Out of 11 films with (11-20) faces, we wanted the one whose ionisation energy is 4.942 eV, give or take 0.050 eV. Each candidate was calculated in turn with PBEsol, using the unnamed plane-wave code. We already have the band gap of each candidate from previous calculations. They are:

```
candidate         crystal structure              film  band gap (eV)
Zn2BeSe2S(11-20)               P3m1             7.6 Å           2.50
AlGaAsN(11-20)                 P3m1             7.0 Å           0.92
Al2O3(11-20)                    R-3             7.2 Å           3.59
In4AsP3(11-20)                 P3m1             4.2 Å           1.89
Li5NCl2(11-20)                 R-3m             5.4 Å           1.62
MgZnO2(11-20)                   R3m             6.5 Å           1.93
AlInSbP(11-20)                  R3m             8.4 Å           0.87
SnC(11-20)                 wurtzite  10.7 Å, H-capped           1.93
ZnCdSe2(11-20)                 P3m1             6.2 Å           1.95
ZnHgSeS(11-20)                 P3m1             4.0 Å           2.01
MgO(11-20)                 P6_3/mmc             7.0 Å           3.04
```

Earlier results for films with (11-20) faces show that those with a larger band gap mostly have a higher ionisation energy. That gives a sensible way to choose which candidate to try. For the first run I took ZnCdSe2(11-20), and the result is 5.857 eV. The result is above the target. I therefore moved to a crystal with a smaller band gap, namely AlGaAsN(11-20) (0.92 eV), which gives 4.909 eV. That is close enough to 4.942 eV, so the search stops with this crystal.